Target: a mean nearest-neighbour distance of 2.274 Å for CoNi2PdSi4 (Pm), within 0.001 Å, set by biaxial strain in the (001) plane. Runs use r2SCAN in VASP 6.6.1. Runs can be performed at -3, -1.5, 0, +1.5 and +3 % and at no other setting.

A first run at -1.5 % yields 2.281 Å. With the value too high and given that stretching a crystal usually moves its atoms apart, the next run uses -3 %. It gives 2.274 Å. This meets the target within the tolerance, and no further runs are needed.